# A crystal with a target effective hole mass from a set of crystals of space group Imm2 that contain arsenic

One candidate at a time, r2SCAN calculations in GPAW 26.7.0 give the effective hole mass of 12 crystals of space group Imm2 that contain arsenic, until one reaches 0.133 mₑ within 0.006 mₑ. From earlier calculations, the candidates have the following minimum direct gaps.

| candidate | minimum direct gap (eV) |
|---|---|
| Al3As2P | 1.96 |
| B3Sb2As | 1.47 |
| B3As2N | 0.92 |
| AlGaInAs3 | 0.98 |
| AlIn2As3 | 0.81 |
| Ga3AsP2 | 1.79 |
| AlIn2As2P | 1.05 |
| Al2BAsP2 | 1.73 |
| B3As2P | 2.05 |
| GaB2Sb2As | 1.45 |
| B3SbAs2 | 1.57 |
| Al3AsP2 | 1.95 |

In crystals of space group Imm2 that contain arsenic, earlier results link a larger minimum direct gap mostly to a larger effective hole mass. This trend guides which candidate comes next. Ga3AsP2 comes first and gives 0.193 mₑ. The value is above the target. A candidate with a smaller minimum direct gap, GaB2Sb2As at 1.45 eV, gives 0.164 mₑ. The last two results, joined by a straight line, point to a minimum direct gap of about 1.09 eV. The nearest candidate left is AlIn2As2P (1.05 eV), which gives 0.176 mₑ. AlIn2As2P takes the result further from the target, contrary to expectation from its minimum direct gap. Other factors matter, and the search continues. To lower the result, AlIn2As3 is chosen for its smaller minimum direct gap of 0.81 eV. It gives 0.134 mₑ. The result meets the target of 0.133 mₑ within tolerance, and the search ends with this crystal after four runs.